The goal is a crystal with an ionisation energy of 6.931 eV, within 0.100 eV, from a pool of 11 films with (010) faces. Calculations with PBEsol, run in Quantum ESPRESSO 7.5, check the candidates one by one.

The table shows the mean nearest-neighbour distance for every candidate, taken from earlier calculations.

| candidate | crystal structure | film | mean nearest-neighbour distance (Å) |
|---|---|---|---|
| MgZn2Te2Se(010) | Imm2 | 6.4 Å | 2.547 |
| Al2GaN3(010) | Imm2 | 18.7 Å | 1.880 |
| Ta2O5(010) | Cmmm | 13.0 Å | 1.929 |
| ZrO2(010) | P2_1/c | 10.4 Å | 2.033 |
| MgZn2Se3(010) | Imm2 | 6.1 Å | 2.415 |
| V2CdO6(010) | C2/m | 5.3 Å | 1.748 |
| HfMoO5(010) | Cm | 5.7 Å | 1.822 |
| YVPb2O6(010) | Amm2 | 12.4 Å | 1.972 |
| ScGaN2(010) | Pmc2_1 | 11.8 Å | 1.976 |
| AlInCu2O4(010) | C2/m | 6.1 Å | 1.857 |
| SiGeO4(010) | Pc | 7.1 Å | 1.628 |

A pattern from earlier results for films with (010) faces helps here: those whose mean nearest-neighbour distance is larger mostly have an ionisation energy that is lower.

First up is ZrO2(010), which gives 3.604 eV.

The value falls short, which calls for a smaller mean nearest-neighbour distance. Next comes V2CdO6(010), with 1.748 Å, and it yields 7.017 eV.

This crystal meets the target, and the search stops here.